We search for the pressure that brings the lattice parameter a of TiCoNiSi6 (P3m1) to 3.690 Å, within 0.004 Å, using PET-MAD-S 1.6 calculations in UPET 0.3.1. Only the settings 0, 2.5, 5 and 7.5 GPa are accessible to the calculations.

The first run, at 7.5 GPa, gives 3.641 Å. Because pressure usually shortens the lattice parameters, a value that is too low points to the next setting, 2.5 GPa. It gives 3.681 Å. Continuing in the same direction, a run at 0 GPa gives 3.701 Å. With the target of 3.690 Å falling between the results for the neighbouring settings 0 GPa and 2.5 GPa, and neither within tolerance, the search ends without a match. The best available setting is 2.5 GPa, giving 3.681 Å. The target would be reached at about 1.4 GPa on a straight line between the two.